The question here is at which biaxial strain in the (0001) plane the density of Ag3As (P6_3cm) reaches 8.894 g/cm³, within 0.020 g/cm³. We answer it with PBEsol calculations in VASP. The available settings are limited to 0, +1.5, +3 and +4.5 %.

We start at +1.5 % and get 9.207 g/cm³. Our current value is too high, and stretching a crystal usually lowers its density. The search therefore moves to +3 %, which gives 9.058 g/cm³.

Drawing a straight line through the last two results, we expect the target near +4.7 %. We take the closest available setting, +4.5 %, and get 8.902 g/cm³. The result falls within the tolerance, so the search is finished after three runs.